## Which of the crystals of space group R3m reaches the wanted elastic constant C11

Using VASP with PBE, the workflow calculates the elastic constant C11 of 14 crystals of space group R3m one by one until it finds a value of 176.1 GPa, within 5.0 GPa. Each candidate's volume per atom has been calculated before, and the table below summarizes these results.

```
candidate	volume per atom (Å³)
NaAsSeS	22.07
ZnAlInS4	20.94
Ga2In3AsP4	24.80
NaBiSeS	25.98
Si6SnC	19.07
BaCeO2F2	16.93
Zn3Cd2Te3Se2	29.64
MgZn4S5	20.75
NaCu3SO	18.99
AlInP2	23.51
BaYbPBr	32.14
NaSbSeS	24.83
Ga2In3Sb2As3	29.90
AlAsO3	11.60
```

In earlier results for crystals of space group R3m, crystals whose volume per atom is larger mostly have an elastic constant C11 that is lower, which serves as a guide for the selection.

The first calculation, for Ga2In3Sb2As3, yields 81.1 GPa. This is too low, so the next candidate should have a smaller volume per atom. The choice is Si6SnC, whose volume per atom is 19.07 Å³, and it gives 173.5 GPa. The result matches the target of 176.1 GPa within the tolerance, so the search stops with this crystal.